The task is to find the pressure at which the volume per atom of AlH3 (R-3c) reaches 8.06 Å³, within 0.10 Å³. This is answered by calculations with PBEsol in Quantum ESPRESSO 7.5. Only the settings 0, 5, 10, 15 and 20 GPa are available for the runs.

Starting at 5 GPa, the calculation gives 7.21 Å³. The current value is too low. It is known that pressure lowers the volume per atom, so the search continues with 0 GPa, which yields 8.02 Å³. The result agrees with the target of 8.06 Å³ within the tolerance, so the search is complete after two runs.